To find a crystal among 11 crystals that contain thallium with a density of 6.73 g/cm³, within 0.20 g/cm³, the candidates were calculated one by one with PBEsol, using Quantum ESPRESSO 7.5. The search made use of the mean atomic mass, known for every candidate, as listed in the following table.

```
candidate	structure	mean atomic mass (u)
GaTlSe2	I4/mcm	108.0
Ti2GaTlS6	Pmm2	56.2
RbTl6Au4	P-6m2	190.9
Y3ZnTl2	P-3m1	123.5
Cs2MnTlH6	Fm-3m	53.1
TiAlTlAs2	P-4m2	85.8
AlTlBi2	P4/mmm	162.3
TlCuSe2	I-42d	106.5
YTlBr4	Cmmm	102.2
Mn2TlS2	I4/mmm	75.7
TlBiCl4	Cmmm	92.5
```

In selecting candidates, I relied on the trend found earlier for crystals that contain thallium: those with a higher mean atomic mass mostly showed a higher density.

The first candidate was YTlBr4, whose density came out as 4.51 g/cm³. Since the result was too low, the next candidate was chosen with a higher mean atomic mass. This was Y3ZnTl2 (123.5 u), which gave 8.31 g/cm³. Based on a linear estimate from the last two results, the target corresponded to a mean atomic mass of about 114.6 u. Next came GaTlSe2, the nearest remaining candidate (108.0 u), which gave 7.09 g/cm³. From the last two results, a straight line suggested a mean atomic mass of about 103.4 u. Among those left, TlCuSe2 was nearest at 106.5 u, and its result was 7.04 g/cm³. The search ended without a match. Based on the results and the rule that guided the search, the wanted crystal should have had a mean atomic mass between 102.2 u and 106.5 u, but none of the untried candidates fell in that range. The closest result was that of TlCuSe2, at 7.04 g/cm³.